# Screening crystals of two elements for a chosen mean nearest-neighbour distance

The task: find which of 10 crystals of two elements reaches a mean nearest-neighbour distance of 2.3777 Å, within 0.0100 Å, calculating one candidate at a time with MS1 in VASP. For all candidates the mean atomic mass is known beforehand:

| candidate | mean atomic mass (u) |
|---|---|
| NbRh3 (Cu3Au type) | 100 |
| CoNi (R-3m) | 59 |
| Al5Mo (R-3c) | 38 |
| NiMo (Pmma) | 77 |
| CoPb (P6/mmm) | 133 |
| MoP2 (C2/m) | 53 |
| InCu2 (P4/nmm) | 81 |
| LiN3 (R-3m) | 12 |
| Cu2Ag (Immm) | 78 |
| CoSn (P6/mmm) | 89 |

The choice is guided by earlier results for crystals of two elements: where the mean atomic mass is higher, the mean nearest-neighbour distance is mostly larger as well.

The first result, for NiMo, is 2.5747 Å.

This is above the target. A candidate with a lower mean atomic mass should help, and CoNi has one, at 59 u. Its result is 2.4381 Å.

Through the last two results, a straight line meets the target near a mean atomic mass of 51 u. MoP2, with 53 u, is closest of those left and gives 2.3790 Å.

With 2.3790 Å, MoP2 meets the target of 2.3777 Å after three runs.